### Identifying a candidate with the required minimum direct gap among crystals of space group Fm-3m

This section searches 12 crystals of space group Fm-3m for one with a minimum direct gap of 2.5 eV within 0.1 eV. Each candidate's minimum direct gap is calculated in turn with r2SCAN, using the unnamed plane-wave code.

The candidates and their formation energy, as obtained in earlier calculations, are tabulated below.

```
candidate  formation energy (eV/atom)
Rb2LiSbI6                       -1.24
KLaHf2O6                        -3.45
Ba2LuSbO6                       -2.96
Cs2GePbI6                       -1.19
KLaTi2O6                        -3.30
Cs2LiSbI6                       -1.30
K2TaAsO6                        -2.17
Rb2SnCl6                        -1.76
KLaZr2O6                        -3.38
Ca2TiSiO6                       -3.28
Ba2TiPbO6                       -2.66
Cs2LiLaF6                       -3.54
```

In earlier work on crystals of space group Fm-3m, those with a higher formation energy were mostly found to have a smaller minimum direct gap. Candidates are picked with this in mind. First to be calculated is Ca2TiSiO6, with a minimum direct gap of 2.9 eV. With the value above the target, a candidate with a higher formation energy is needed, and Ba2LuSbO6 (-2.96 eV/atom) gives 4.4 eV. Contrary to expectation, Ba2LuSbO6 takes the value further from the target, which shows that the formation energy does not determine everything. The search goes on. Since the result is above the target, K2TaAsO6 is chosen next for its higher formation energy of -2.17 eV/atom. Its result is 2.7 eV. This is too high, so a crystal with a higher formation energy comes next: Rb2SnCl6, whose formation energy is -1.76 eV/atom. It gives 3.1 eV. The result for Rb2SnCl6 moved away from the target, against the rule of thumb, so the formation energy is evidently not the only factor. The search continues. Since the result is above the target, Cs2LiSbI6 is chosen next for its higher formation energy of -1.30 eV/atom. Its result is 2.4 eV. With this the search is complete after five runs: this is the crystal required.